Search over strain along [11-20] under uniaxial stress for a target minimum direct gap in BaNa2MgPNO8 (P3)

At which strain along [11-20] under uniaxial stress does the minimum direct gap of BaNa2MgPNO8 (P3) come to 7.34 eV, within 0.01 eV? We answer this with calculations using PBE0@PBE in GPAW 26.7.0. Before these calculations, we relax the crystal structures with PBE. The setup permits runs at 0, +1.2, +2.4 and +3.6 %. No intermediate or further settings enter the calculation.

The first run, at 0 %, gives 7.40 eV. The value from the first run is too high. That run used an extreme setting, so the search moves to the one side left open and tries +2.4 %. The result is 7.27 eV. A straight line through the two latest runs points to about +1.1 %. The closest available setting, +1.2 %, returns 7.34 eV. The result meets the target of 7.34 eV within the tolerance, so the search stops here.